Tuning the minimum direct gap of HgZnTe2 (P3m1) through the strain along [0001] under uniaxial stress

Which strain along [0001] under uniaxial stress brings the minimum direct gap of HgZnTe2 (P3m1) to 1.456 eV, give or take 0.005 eV? Runs with PBE0 in PySCF 2.15.1 settle it. Before these calculations, the crystal structures were relaxed with PBEsol. The available runs cover 0, +0.5, +1 and +1.5 % and nothing in between.

A first run at 0 % returns 1.490 eV.
The search began at one boundary of the settings, where the value proved too high. Moving to the only side left, it tries +0.5 % and finds 1.457 eV.
With the target reached within the tolerance, no further runs are needed. In total the search took two runs.